## Looking among crystals of three elements for one with the wanted effective electron mass

We want to find, among 12 crystals of three elements, one with an effective electron mass of 0.897 mₑ, give or take 0.060 mₑ. I calculate the effective electron mass with HSE06+D3 in VASP 6.6.1 for one candidate after the other.

The table below lists the band gap for each candidate, taken from earlier calculations.

\begin{tabular}{lrr}
\hline
candidate & structure & band gap (eV) \\
\hline
GaBN2 & P-6m2 & 2.767 \\
GeH3F & P2\_1/c & 7.077 \\
InSbS & C2/m & 1.533 \\
As2Te2S & R-3m & 1.007 \\
AuCN & P6mm & 2.448 \\
InGeTe3 & R-3 & 1.219 \\
InSbS & Pm & 1.484 \\
La2Te2S & R-3m & 1.699 \\
BaPb3O4 & Pm & 2.915 \\
AlSbI6 & C2/m & 2.896 \\
C4S3Cl4 & P-1 & 3.223 \\
H27C17S & P-1 & 3.561 \\
\hline
\end{tabular}

What helps here is that, for crystals of three elements, earlier results show a larger band gap mostly going with a larger effective electron mass. I picked candidates on that basis.

1. The first calculation, for InGeTe3, gave 0.114 mₑ.
2. The result lies below the target. The next candidate was AuCN, with a larger band gap of 2.448 eV, and it gave 0.274 mₑ.
3. Too low, so the search moved to a larger band gap. The next candidate, C4S3Cl4 with 3.223 eV, gave 1.662 mₑ.
4. The linear estimate from the last two results is a band gap of about 2.796 eV. The remaining candidate nearest to that is GaBN2, at 2.767 eV, and it gave 0.810 mₑ.
5. From the two latest results, a straight line suggests a band gap of roughly 2.814 eV. Among the remaining candidates, AlSbI6 is closest with 2.896 eV. Its result was 1.217 mₑ.

To answer your question: we did not find a match. The rule guiding the search, together with what we have computed, puts the band gap of the wanted crystal somewhere from 2.767 eV to 2.896 eV. None of the candidates we have not yet tried lies in that window. The nearest result was that of GaBN2, with 0.810 mₑ.